Among 9 gallium vacancies, a crystal with a defect formation energy of 6.95 eV, within 0.30 eV, is sought. Calculations with PET-OMat-S in UPET are carried out for one candidate after another.

Values of the outward shift of the neighbours from earlier calculations are given below for all candidates.

| candidate | crystal structure | defect | mean outward shift of neighbours (Å) |
|---|---|---|---|
| Al2Ga2SbN3 | Pm | Ga vacancy (next to 1 N), cell of 31 atoms | 0.055 |
| Ga2CuAgO4 | P-6m2 | Ga vacancy, cell of 31 atoms | 0.138 |
| GaInAs2 | P-4m2 | Ga vacancy, cell of 31 atoms | -0.251 |
| ScGa3O6 | R3 | Ga vacancy (site 3 of 3), cell of 39 atoms | 0.195 |
| LaYAlGaO6 | R3 | Ga vacancy, cell of 39 atoms | 0.109 |
| GaPb3 | P6_3/mmc | Ga vacancy, cell of 23 atoms | 0.013 |
| AlGa2As3 | Imm2 | Ga vacancy, cell of 29 atoms | -0.191 |
| AlGa3Sb2As2 | Pmm2 | Ga vacancy (site 2 of 4), cell of 31 atoms | -0.332 |
| Cr2GaC | P6_3/mmc | Ga vacancy, cell of 31 atoms | 0.004 |

Among gallium vacancies, a larger outward shift of the neighbours has mostly been found together with a higher defect formation energy in earlier results, and the selection was guided accordingly. The search begins with the Ga vacancy in GaPb3, which gives 0.16 eV. The last value lies below the target. Moving to a larger outward shift of the neighbours, the Ga vacancy in ScGa3O6 (0.195 Å) is calculated, and 9.00 eV is obtained. A straight line through the last two results puts the target at an outward shift of the neighbours of about 0.153 Å. Of the remaining candidates, the Ga vacancy in Ga2CuAgO4 comes closest (0.138 Å), and it gives 7.08 eV. The target 6.95 eV is thereby met, so this crystal was taken as the one looked for.